## Screening crystals that contain tantalum for a given minimum direct gap

The task is to find, among 10 crystals that contain tantalum, a crystal whose minimum direct gap is 3.61 eV within 0.05 eV. Calculations with PBEsol in GPAW treat one candidate after another. The table lists the mean nearest-neighbour distance of every candidate, taken from earlier calculations.

<table>
<tr><th>candidate</th><th>mean nearest-neighbour distance (Å)</th></tr>
<tr><td>TaBO4 (I4_1/amd)</td><td>1.57</td></tr>
<tr><td>TaCu3Te3Se (R3m)</td><td>2.49</td></tr>
<tr><td>ScTaPb2O6 (Fm-3m)</td><td>2.17</td></tr>
<tr><td>MgTa2SiO8 (P2)</td><td>1.87</td></tr>
<tr><td>ScTaO4 (Cmc2_1)</td><td>1.95</td></tr>
<tr><td>NaTaO3 (cubic perovskite)</td><td>2.14</td></tr>
<tr><td>LuTaO4 (P-4m2)</td><td>2.07</td></tr>
<tr><td>LaScTa2O8 (P2)</td><td>1.98</td></tr>
<tr><td>TaNbBi2O8 (Pm)</td><td>2.04</td></tr>
<tr><td>TaBiO4 (I4_1/amd)</td><td>1.94</td></tr>
</table>

Previous work on crystals that contain tantalum shows that their mean nearest-neighbour distances and minimum direct gaps mostly move in opposite directions, which guides the selection.

The first candidate is TaCu3Te3Se, with a minimum direct gap of 1.60 eV. The last value is too low. A smaller mean nearest-neighbour distance points to MgTa2SiO8, at 1.87 Å, which gives 3.60 eV. With a value this close to the target of 3.61 eV, this crystal is the answer, found after two runs.